Screening crystals that contain niobium for a given Debye temperature

Here we search 10 crystals that contain niobium for a Debye temperature of 502.4 K within 10.0 K. We run SevenNet-l3i5 calculations in SevenNet, one candidate after the other. The table below lists the mean atomic mass of each candidate, which is already known.

| candidate | structure | mean atomic mass (u) |
|---|---|---|
| NbGaO4 | P2/c | 37.8 |
| Ta2Nb2CN3 | P-6m2 | 75.2 |
| NbZn2 | cubic Laves | 74.6 |
| Ta2Nb2CrN5 | C2/m | 67.0 |
| Cs4NbGaBr12 | R-3m | 91.8 |
| TaNbC2 | Pmmn | 74.5 |
| TaNb2Ru2W | P4mm | 125.5 |
| GdNbSe4 | C2/c | 94.3 |
| Sr2ZrNbO6 | P4/mmm | 45.5 |
| BaCaNb2O6 | P4/mmm | 45.9 |

Among crystals that contain niobium, a higher mean atomic mass has mostly gone with a lower Debye temperature in earlier results. This tells us where to look first.

The first candidate is NbZn2, and its Debye temperature comes out as 354.3 K. We fell short, so next comes BaCaNb2O6, whose mean atomic mass of 45.9 u is lower. Its result is 467.1 K. To bring the result up, we pick a crystal with a lower mean atomic mass, namely NbGaO4 at 37.8 u. The calculation gives 497.6 K. This crystal meets the target of 502.4 K within the tolerance, so it is the one we were looking for. The search took three runs.